Which of the films with (111) faces has the required surface energy

We seek, among 10 films with (111) faces, a crystal whose surface energy is 0.869 J/m² to within 0.090 J/m². Each candidate is calculated in turn using PBEsol in Quantum ESPRESSO.

For each candidate, the mean nearest-neighbour distance from earlier calculations is:

| candidate | crystal structure | film | mean nearest-neighbour distance (Å) |
|---|---|---|---|
| CrAu3(111) | Cu3Au type | 4.7 Å | 2.76 |
| ScIn3(111) | Cu3Au type | 12.9 Å | 3.07 |
| TiPt3(111) | Cu3Au type | 6.8 Å | 2.69 |
| BaCl2(111) | fluorite | 12.5 Å | 3.12 |
| AgAu3(111) | Cu3Au type | 7.0 Å | 2.87 |
| Cr(111) | bcc | 11.4 Å | 2.32 |
| AgPt3(111) | Cu3Au type | 9.1 Å | 2.75 |
| Co(111) | fcc | 10.0 Å | 2.42 |
| Rb2SnBr6(111) | Fm-3m | 18.4 Å | 2.85 |
| Mg3P2(111) | Pn-3m | 6.9 Å | 2.51 |

The choice is guided by a trend seen in earlier results for films with (111) faces: a larger mean nearest-neighbour distance mostly comes with a lower surface energy. We begin with Cr(111) and obtain 3.912 J/m². The value exceeds the target, so the choice moves to a larger mean nearest-neighbour distance. ScIn3(111) (3.07 Å) gives 0.715 J/m². This is too low, so a crystal with a smaller mean nearest-neighbour distance is tried next: AgAu3(111), whose mean nearest-neighbour distance is 2.87 Å. It gives 1.054 J/m². After three runs, the interval for mean nearest-neighbour distance has narrowed to 2.87 Å to 3.07 Å. This follows from the results and from the rule used to choose each candidate. Since no untried candidate lies in the interval, no further run is made. The closest value found was 0.715 J/m², obtained for ScIn3(111).